The aim is to find, among 11 crystals that contain nickel, one whose formation energy is −1.0923 eV/atom to within 0.0300 eV/atom. Each candidate is calculated in turn with PBE, using the unnamed plane-wave code.

For every candidate, the mean atomic mass is known in advance. Here they are:

```
candidate        structure  mean atomic mass (u)
Ni2Si         antifluorite                 48.49
Fe2CoNi               Amm2                 57.33
Al3CoNiPt             C2/m                 65.61
In4CoNi5AgPd          Pmm2                 85.50
Ni3Sn2Sb2             C2/m                 93.86
FeNiPd2O4             C2/m                 48.92
Ni3PtSi2Ge2             Pm                 71.57
TaNi3                 Pmmn                 89.26
CoNiSn2               Pmm2                 88.76
NiPdSi2             P2_1/m                 55.32
Mn2NiO3              P-3m1                 36.09
```

To pick the next candidate, it helps that in earlier results for crystals that contain nickel, those with a higher mean atomic mass mostly had a higher formation energy.

The first candidate is Ni3Sn2Sb2, and its formation energy comes out as −0.1813 eV/atom. The result is too high, so the next mean atomic mass should be lower. Ni2Si has 48.49 u. It gives −0.3987 eV/atom. Being too high, this points towards a lower mean atomic mass. The candidate Mn2NiO3, with a mean atomic mass of 36.09 u, gives −1.0765 eV/atom. That fits the target of −1.0923 eV/atom, so this crystal is the answer.